Finding a crystal with a target density of states near the Fermi level among crystals that contain niobium

Which of 10 crystals that contain niobium has a density of states near the Fermi level of 0.27 states/eV per atom, within 0.03 states/eV per atom? The density of states near the Fermi level is computed one candidate at a time with RPBE in SIESTA 5.4.2. The crystal structures used here were relaxed with PBEsol first. Each candidate's mean atomic mass is known in advance:

<table>
<tr><th>candidate</th><th>structure</th><th>mean atomic mass (u)</th></tr>
<tr><td>TiNbGe2</td><td>Cmmm</td><td>71.51</td></tr>
<tr><td>ZrHf2NbSi4</td><td>Pmm2</td><td>81.68</td></tr>
<tr><td>Nb4VC5</td><td>R-3m</td><td>48.26</td></tr>
<tr><td>BaCaNb2O6</td><td>Imm2</td><td>45.92</td></tr>
<tr><td>NbVCN</td><td>P4/mmm</td><td>42.47</td></tr>
<tr><td>KLaTiNbO6</td><td>F-43m</td><td>41.48</td></tr>
<tr><td>TaNbC2</td><td>P-6m2</td><td>74.47</td></tr>
<tr><td>TaNbCo6</td><td>P4/mmm</td><td>78.43</td></tr>
<tr><td>TaNbRh6</td><td>P4/mmm</td><td>111.41</td></tr>
<tr><td>Nb3Pb</td><td>Pm-3n</td><td>121.48</td></tr>
</table>

Going by past results for crystals that contain niobium, those with a higher mean atomic mass mostly show a higher density of states near the Fermi level, and the candidate is chosen accordingly. The first candidate is TaNbC2, with a density of states near the Fermi level of 0.81 states/eV per atom. Above the target. A lower mean atomic mass is tried with KLaTiNbO6 (41.48 u), which gives 0.22 states/eV per atom. A linear estimate from the last two points gives a mean atomic mass of about 44.28 u. BaCaNb2O6 (45.92 u) is nearest and gives 0.26 states/eV per atom. It matches 0.27 states/eV per atom, which ends the search after three runs.